The task: among 12 crystals that contain sulfur, find one whose minimum direct gap is 1.3 eV, within 0.1 eV. We run r2SCAN in VASP for one crystal at a time. Before these calculations, the structures had been relaxed with PBE.

Each candidate comes with a known mean atomic mass, listed here:

```
candidate  structure  mean atomic mass (u)
TiPbSO2         Amm2                  63.8
MgS              R3m                  28.2
TiBi2S6         Fdd2                  73.1
Cd5Te4S          R3m                 110.5
CaZn6CdS8      P-42m                  50.1
SnPb2SeS2       P3m1                 112.7
TiSn3TeS7        R3m                  63.0
Sr2SO           R-3m                  55.8
Na4SnS4      P-42_1c                  37.7
Sn2SeS        Pmn2_1                  87.1
Zn4SnS5          R3m                  54.1
CsLaS2          R-3m                  84.0
```

Among crystals that contain sulfur, a higher mean atomic mass mostly goes with a smaller minimum direct gap, according to earlier results. That helps us pick the next candidate. The first candidate is CsLaS2. Its minimum direct gap comes out as 3.0 eV. Too high. The next candidate should have a higher mean atomic mass. We choose SnPb2SeS2, whose mean atomic mass is 112.7 u, and get 0.4 eV. A straight line through the last two results puts the target at a mean atomic mass of about 102.8 u. Of the crystals left, Cd5Te4S comes nearest, at 110.5 u. It gives 0.7 eV. That is too low. So next we pick a crystal with a lower mean atomic mass: Sn2SeS, at 87.1 u. It gives 1.3 eV. The calculation for Sn2SeS gives 1.3 eV, which meets the target. The search took four runs.